Question: at which biaxial strain in the (0001) plane does the density of SiC (P3m1) reach 3.095 g/cm³, within 0.004 g/cm³? We answer this with MACE-MPA-0 calculations in MACE. The list of possible settings is fixed: -0.5, 0, +0.5 and +1 %. Runs at other settings are not possible.

Run 1 is at 0 % and gives 3.150 g/cm³.

The last result is too high. The relevant physics is that stretching a crystal usually lowers its density. +1 % lies on the side this suggests. Its result is 3.095 g/cm³.

This matches 3.095 g/cm³ within the tolerance. No further runs are needed.